Which of 10 crystals that contain niobium has a formation energy of -1.17 eV/atom, within 0.03 eV/atom? To answer this, we calculate the formation energy with rev-vdW-DF2 in Quantum ESPRESSO, one candidate at a time.

The table below gives the known mean atomic mass of each candidate.

<table>
<tr><th>candidate</th><th>structure</th><th>mean atomic mass (u)</th></tr>
<tr><td>NbSnPbC</td><td>P3m1</td><td>108</td></tr>
<tr><td>TaNbTe2Se2</td><td>P-6m2</td><td>114</td></tr>
<tr><td>NbS2</td><td>CdI2 type</td><td>52</td></tr>
<tr><td>NbMo2Te4Se2</td><td>P3m1</td><td>106</td></tr>
<tr><td>NbW2MoTe8</td><td>Pmm2</td><td>131</td></tr>
<tr><td>Nb2ReMoS8</td><td>Pmm2</td><td>60</td></tr>
<tr><td>NbTe2</td><td>C2/m</td><td>116</td></tr>
<tr><td>NbWSe3S</td><td>P3m1</td><td>91</td></tr>
<tr><td>NbMoSe2S2</td><td>P-6m2</td><td>68</td></tr>
<tr><td>NbSnTe4</td><td>P-6m2</td><td>120</td></tr>
</table>

In earlier results for crystals that contain niobium, the mean atomic mass and the formation energy have mostly risen together, so that a higher mean atomic mass usually means a higher formation energy. We follow this pattern when choosing the next candidate.

The search starts with TaNbTe2Se2, which gives -0.59 eV/atom.

Too high. NbWSe3S, with a lower mean atomic mass of 91 u, comes next. It yields -0.81 eV/atom.

A linear estimate from the two most recent results suggests a mean atomic mass of roughly 53 u. The closest candidate left is NbS2, at 52 u, which yields -1.18 eV/atom.

This crystal therefore meets the target, and the search stops after three runs.